# Finding the pressure at which NbVSiN (R3m) reaches a target mean nearest-neighbour distance

To answer at which pressure the mean nearest-neighbour distance of NbVSiN (R3m) reaches 2.191 Å within 0.001 Å, runs with r2SCAN in VASP are carried out. Within this work, runs are possible at 0, 1.5, 3, 4.5 and 6 GPa and at no other settings.

With 0 GPa as the first setting, the result is 2.196 Å.

It is known that pressure usually brings the atoms closer together. With the present value too high, the next run therefore uses 1.5 GPa, which yields 2.191 Å. The tolerance is satisfied at this point, which concludes the search.